Pressure as a means of setting the lattice parameter c of BaZrSe3 (P6_3/mmc)

This study seeks the pressure that brings the lattice parameter c of BaZrSe3 (P6_3/mmc) to 6.458 Å, within 0.010 Å, by means of PBE calculations with CP2K 2026.2. Runs could be performed exclusively at 0, 1, 2 and 3 GPa, and no intermediate settings were considered.

At 0 GPa, the first result is 6.483 Å.

The value obtained so far is too high. Since pressure usually shortens the lattice parameters, the next run used 1 GPa, which gave 6.422 Å.

Although 0 GPa and 1 GPa are neighbouring settings whose results enclose the target of 6.458 Å, both remain outside the tolerance. The search therefore ends without a match. The closest result, 6.483 Å, belongs to 0 GPa, and interpolation suggests that the target would be reached at about 0.4 GPa.